For SrPtTeO6 (P312), the biaxial strain in the (0001) plane is sought at which the volume per atom comes to 13.6 Å³, within 0.1 Å³. Each run is a calculation with PBEsol in the unnamed code. The set of settings at which calculations were possible is limited to -4.5, -3, -1.5 and 0 %.

At 0 %, the initial run yields 14.1 Å³. The value obtained so far is too high. Since stretching a crystal usually gives it more volume, the next run uses −3 %, which gives 13.8 Å³. On a linear estimate from the last two points, the target should be reached at roughly −5.0 %. At −4.5 %, the nearest setting available, the calculation gives 13.6 Å³. This value meets the target of 13.6 Å³ within the tolerance, so no further runs are required.

The complete sequence of runs is given in the table that follows, beginning with the earliest.

```
strain (%)  volume per atom (Å³)
0                           14.1
−3                          13.8
−4.5                        13.6
```